For BaBiO3 (R-3), the strain along [0001] under uniaxial stress is sought at which the band gap comes to 0.42 eV within 0.01 eV. The runs use r2SCAN in VASP 6.6.1. Calculations are available only at the following settings: -3, -2, -1 and 0 %.

The search begins at -1 %, with a result of 0.36 eV. Since the value is too low and its trend unknown, a second run is made at 0 %. It yields 0.33 eV. The last two runs, joined by a straight line, meet the target at about -3.0 %. The run at -3 %, the nearest available, gives 0.42 eV. With this value inside the tolerance, the search is complete after three runs.